The question here is which of 9 single layers that contain sulfur has an electron affinity of 5.948 eV, within 0.080 eV. The electron affinity is calculated one candidate at a time with PBE in CP2K.

The following table lists the band gap of each candidate, taken from earlier calculations.

\begin{tabular}{lr}
\hline
candidate & band gap (eV) \\
\hline
Zr3Se5S & 0.597 \\
NbReW2S8 & 1.532 \\
W3MoSe2S6 & 1.685 \\
Cu2WS4 & 1.654 \\
TiSn2S6 & 0.382 \\
Hf6Te5SeS6 & 0.501 \\
VS2 & 0.000 \\
NiPS3 & 0.158 \\
W3Te2S4 & 1.478 \\
\hline
\end{tabular}

Since earlier results for single layers that contain sulfur show that a larger band gap mostly goes with a smaller electron affinity, the band gap serves as a guide in this search.

We start with Zr3Se5S, which gives 5.200 eV. This is too low, so a crystal with a smaller band gap is next: NiPS3, whose band gap is 0.158 eV. It gives 5.193 eV. For NiPS3 the value moved the wrong way, which shows that the band gap is not the only factor. The search continues from here. Since the value is too low, the next candidate is VS2, with a smaller band gap of 0.000 eV. Its result is 5.953 eV. This is the crystal that was looked for, so the search ends here.